Shear modulus among crystals of space group Cm

The task is to find, among 12 crystals of space group Cm, a crystal whose shear modulus is 13.77 GPa to within 1.00 GPa. The shear modulus is computed with PBE in CP2K, one crystal after another.

Previous calculations have already given the formation energy of all candidates, summarised below.

\begin{tabular}{lr}
\hline
candidate & formation energy (eV/atom) \\
\hline
AlGaIn2Sb4 & -0.1394 \\
Cs2Sn4Br5Cl5 & -1.2654 \\
Pb6Te2Se3S & -0.4884 \\
Pb6TeSe3S2 & -0.5066 \\
Si4Ge5Sn & 0.0534 \\
Ge5Pb3 & 0.2321 \\
CuAgGeS3 & -0.3018 \\
CuAgGeTe3 & -0.0849 \\
SiGe3Pb2 & 0.2048 \\
Si3Ge3Sn2 & 0.0970 \\
SiGe & 0.0167 \\
Si2Ge3Sn3 & 0.1115 \\
\hline
\end{tabular}

Previous results for crystals of space group Cm indicate that the shear modulus is mostly higher when the formation energy is higher. That helps us choose among the candidates.

Starting with CuAgGeS3, we find a shear modulus of 22.38 GPa. The value exceeds the target. Next is Pb6Te2Se3S, with a lower formation energy, namely -0.4884 eV/atom. The calculation gives 13.35 GPa. We have found the crystal we were looking for, after two runs.